Among 9 films with (001) faces, we looked for one with an ionisation energy of 7.057 eV, allowing 0.100 eV, and evaluated the candidates one by one with revPBE in GPAW. The crystal structures had been relaxed beforehand with PBEsol.

The table below lists the band gap of each candidate, as known from earlier calculations.

```
candidate,crystal structure,film,band gap (eV)
Mg2Cd3O5(001),–,"12 Å, Mg at the surface",0.62
SnTe(001),rock salt,9.4 Å,0.34
AlN(001),–,"10 Å, Al at the surface",3.31
SiGeN2O(001),P2_1,4.8 Å,2.64
YNbO4(001),P2/c,13.1 Å,3.40
Al3In2N5(001),–,"10 Å, In at the surface",0.28
Cd2As3I(001),C2/c,7.8 Å,0.38
Sc3In2N5(001),–,"11 Å, In at the surface",0.24
ZrSO(001),P2_13,11.4 Å,1.99
```

Earlier results for films with (001) faces show that those with a larger band gap mostly have a higher ionisation energy, which guides the choice among these candidates.

Starting with ZrSO(001), we obtain 4.614 eV. Too low, so a larger band gap was needed next. YNbO4(001), with a band gap of 3.40 eV, yields 7.060 eV. The target, 7.057 eV, is thus matched within the tolerance, and the search ends with this crystal after two runs.